**Crystals that contain zinc with a target band gap: a computational search**

Among 12 crystals that contain zinc, we seek one with a band gap of 0.5 eV within 0.1 eV. The band gap is calculated for one candidate at a time with PBEsol in CP2K.

The mean atomic mass of each candidate, already known, is listed below.

```
candidate          mean atomic mass (u)
ZnGeAs2 (I-42d)                   71.96
MgZnO2 (P3m1)                     30.42
ZnO (zinc blende)                 40.69
Zn4Te2SeS (Amm2)                  78.47
ZnS (P6_3mc)                      48.72
HgZnTe2 (P3m1)                   130.29
ZnHgS2 (P-4m2)                    82.52
Sr2ZnMoO6 (I4/m)                  43.26
Ti2Zn (I4/mmm)                    53.70
ZnHg3S4 (P-43m)                   99.42
Zn2SeS (Pmc2_1)                   60.45
ZnCl2 (Pnnm)                      45.43
```

The choice of the next candidate is informed by earlier results for crystals that contain zinc, in which the band gap tends to be smaller where the mean atomic mass is higher.

For the first candidate, MgZnO2, the calculation yields 1.6 eV. The result being too high, the search proceeds to Zn2SeS, whose mean atomic mass of 60.45 u is higher. It returns 1.5 eV. With the result too high, ZnHgS2 is selected for its higher mean atomic mass (82.52 u). Its calculated value is 0.5 eV. This identifies the crystal sought, and no further candidates need to be examined.